Which share of Bi replaced by Sb gives CuBiS2 (Pnma) a lattice parameter a of 6.02 Å, to a tolerance of 0.01 Å? Runs with PBEsol in the unnamed plane-wave code settle the question. Results can be obtained at 0, 25, 50, 75 and 100 % and at no other setting.

A first run at 50 % gives 6.08 Å. Since the result is too high and its trend with the setting is not yet known, a further run follows at 0 %, with 6.16 Å. Since the last step made matters worse, the setting is moved the other way, to 100 %, where the result is 6.01 Å. This falls within the tolerance of the target, so the search ends. An interpolation between the runs places the exact value of 6.02 Å at about 92.9 %.